Here the biaxial strain in the (001) plane is varied until the band gap of ZrHfSi2O8 (I-4m2) comes to 4.397 eV, allowing 0.020 eV either way. Each run is an optB88-vdW calculation in CP2K 2026.2. Runs can be set up at -3, -1.5, 0, +1.5 and +3 %, but not at any setting other than these.

Starting at 0 %, the calculation gives 4.649 eV. That is too high, and from one run alone it is not clear which way to go, so a second run is made at −3 %. It gives 4.884 eV. The linear estimate from the last two runs is about +3.2 %. The nearest setting I can use is +3 %, and it gives 4.385 eV. That counts as a match for the target, and the search is finished after three runs.